# Finding the biaxial strain in the (100) plane that gives Co5Pd2 (C2/m) a chosen volume per atom

I tried to determine the biaxial strain in the (100) plane at which Co5Pd2 (C2/m) reaches a volume per atom of 11.91 Å³, allowing a deviation of 0.03 Å³. All runs were done with PBEsol in VASP 6.6.1. I could only run the calculations at -1.5, 0, +1.5 and +3 %.

My first run, at 0 %, gave 11.72 Å³.

Because stretching a crystal usually gives it more volume, and my value was too low, I tried +3 % next and obtained 12.15 Å³.

The straight line through the two most recent points meets the target at about +1.3 %, so I chose +1.5 % as the nearest possible setting. This gave 11.93 Å³.

Since this lies within the tolerance, I took it as the final result and stopped.